For LaLuTe6 (single layer), which biaxial strain in its plane gives a mean nearest-neighbour distance of 3.145 Å, within 0.004 Å? We answer this with calculations in SIESTA, using PBE. Runs are possible at -2.4, -1.2, 0, +1.2 and +2.4 % and at no other settings.

The search starts at 0 %. The result there is 3.169 Å. As things stand the result is too high. We know that stretching a crystal usually moves its atoms apart, and this points towards −1.2 %. That setting gives 3.147 Å. The result falls within the tolerance, so no further runs are needed. In all, two runs were made.